The study searches 14 films with (10-10) faces for one with an electron affinity of 2.39 eV, within 0.07 eV. We compute the electron affinity for one candidate after another, using HSE06@PBE in GPAW. The structures come from a prior relaxation with r2SCAN. Earlier calculations give the band gap of each candidate, as the table lists.

| candidate | crystal structure | film | band gap (eV) |
|---|---|---|---|
| SiO2(10-10) | R32 | 4.6 Å | 5.678 |
| GaAs(10-10) | wurtzite | 6.9 Å | 1.767 |
| Cd3TeSe2(10-10) | P6_3mc | 3.8 Å | 2.232 |
| YAuO2(10-10) | P6_3/mmc | 9.2 Å | 3.390 |
| SiSn(10-10) | wurtzite | 11.0 Å, H-capped | 1.342 |
| Al2GaB3N6(10-10) | P31m | 12.8 Å | 3.732 |
| CdSe(10-10) | wurtzite | 14.9 Å | 1.772 |
| Mg3Se2S(10-10) | P-3m1 | 9.8 Å | 1.618 |
| Pb6Te5Se(10-10) | P-3m1 | 3.9 Å | 0.908 |
| CdPbSe2(10-10) | P6_3mc | 3.7 Å | 1.882 |
| AlGa5N6(10-10) | P31m | 14.3 Å | 3.347 |
| BeS(10-10) | wurtzite | 8.9 Å | 4.615 |
| LaYO3(10-10) | R32 | 5.2 Å | 3.697 |
| SiGe(10-10) | P6_3mc | 10.2 Å, H-capped | 1.383 |

Earlier work on films with (10-10) faces shows the electron affinity mostly falling as the band gap rises, so candidates with a larger band gap are expected to have a smaller electron affinity. We begin with CdPbSe2(10-10), which gives 3.64 eV. Since the value lies above the target, we choose a larger band gap and calculate Al2GaB3N6(10-10) (3.732 eV), which gives 2.09 eV. From a linear estimate, the target lies at a band gap of about 3.374 eV. Among the candidates left, YAuO2(10-10) is closest with 3.390 eV, giving 2.44 eV. This crystal meets 2.39 eV, and the search concludes.